Using r2SCAN in VASP 6.6.1, I calculate the maximum zone-centre phonon frequency without LO shift of 11 crystals of space group I4_1/amd one at a time until one gives 586.2 cm⁻¹ within 20.0 cm⁻¹.

The table gives the volume per atom of each candidate, taken from earlier calculations.

| candidate | volume per atom (Å³) |
|---|---|
| Sn | 27.5 |
| MgHfN2 | 11.1 |
| YPO4 | 11.9 |
| LuInN2 | 13.1 |
| TiO2 | 11.5 |
| ThGa2 | 22.1 |
| YGaN2 | 12.4 |
| Si | 15.2 |
| Ti2N | 12.6 |
| YInN2 | 13.7 |
| YAlN2 | 11.9 |

In earlier results for crystals of space group I4_1/amd, the maximum zone-centre phonon frequency without LO shift mostly falls as the volume per atom rises, so a larger volume per atom points to a lower maximum zone-centre phonon frequency without LO shift. I picked candidates on that basis.

The first candidate is ThGa2, with a maximum zone-centre phonon frequency without LO shift of 264.5 cm⁻¹. The result is too low. I move to a smaller volume per atom and try Si (15.2 Å³), which gives 323.6 cm⁻¹. Since the value is below the target, I choose MgHfN2, whose volume per atom is smaller at 11.1 Å³. Its result is 584.4 cm⁻¹. MgHfN2 meets the target with 584.4 cm⁻¹, after three runs.